Aim of this series: the pressure giving Sr2ZrNbO6 (P4/mmm) a lattice parameter a of 4.12 Å within 0.01 Å, found from runs with PBE in the unnamed plane-wave code. Only the settings 0, 1.5, 3, 4.5 and 6 GPa were available for runs.

First run at 3 GPa: 4.09 Å.

The value so far was too low. Since pressure usually shortens the lattice parameters, the next run used 1.5 GPa, on the side this pointed to, and gave 4.10 Å.

A straight line through the last two runs reached the target at about -1.5 GPa. The nearest available setting was 0 GPa, which gave 4.12 Å.

The run at 0 GPa gave 4.12 Å, which met the target of 4.12 Å. This took three runs.